**Screening point defects in crystals that contain aluminium for a target substitution energy**

This search looked for a crystal among 11 point defects in crystals that contain aluminium whose substitution energy was 5.51 eV to within 0.20 eV. Each candidate was calculated separately with SevenNet-0 in SevenNet. Values of change in volume per atom for each candidate, taken from earlier calculations, were as follows.

```
candidate	crystal structure	defect	change in volume (%)
TaAlO4	Cmmm	Zn-doped, cell of 24 atoms	3.29
Al4SeC2S	I-4	Sb-doped, cell of 64 atoms	0.27
AlN	wurtzite	C-doped, cell of 36 atoms	0.86
Al4SbAsP2	Pm	Sn-doped, cell of 32 atoms	1.21
AlInS3	R32	Zn-doped, cell of 30 atoms	1.49
AlIn5As2P4	Cm	Pb-doped, cell of 36 atoms	1.28
AlGaInBSb4	Cm	Si-doped, cell of 32 atoms	-0.29
TiAlO3	R-3	Pb-doped, cell of 40 atoms	3.12
Al2GaCo2	P3m1	Si-doped, cell of 30 atoms	-0.85
Al4PN3	Pm	O-doped, cell of 32 atoms	0.52
Mg2Al3GaO8	C2/m	Zn-doped, cell of 28 atoms	0.49
```

Candidates were picked using a trend seen in earlier results for point defects in crystals that contain aluminium, where those with a larger change in volume per atom mostly showed a higher substitution energy. For the first candidate, Zn-doped Mg2Al3GaO8, the calculated substitution energy was 2.93 eV. The value was too low. The search moved to a larger change in volume per atom with Pb-doped AlIn5As2P4 (1.28 %), which gave 0.82 eV. Against the rule of thumb, the value for Pb-doped AlIn5As2P4 lay further from the target, so change in volume per atom was not all that counted. More candidates followed. Being too low, the value called for a crystal with a larger change in volume per atom. Zn-doped TaAlO4, at 3.29 %, was chosen and gave 5.41 eV. The tolerance was met with this crystal, and the search ended.